At what share of Ge replaced by Ti does the lattice parameter a of GeO2 (P3_121) reach 5.4780 Å, to within 0.0300 Å? We answer this with calculations using PBE in VASP 6.6.1. Calculations are possible at 0, 33.3, 66.7 and 100 %, but not at any setting in between.

The first calculation is made at 100 % and gives 5.7562 Å. At the extreme setting the value is too high. With no setting further out to try, the search has to continue on the opposite side, and 66.7 % is the next candidate. Its result is 5.5967 Å. From a straight line through the two most recent points, the target lies near 42 %. At 33.3 %, the nearest available setting, the result is 5.4671 Å. That is within the tolerance, so the search finishes after three runs.

For reference, all of the runs are collected in the following table in the order they were made.

```
share replaced (%)   a (Å)
100                 5.7562
66.7                5.5967
33.3                5.4671
```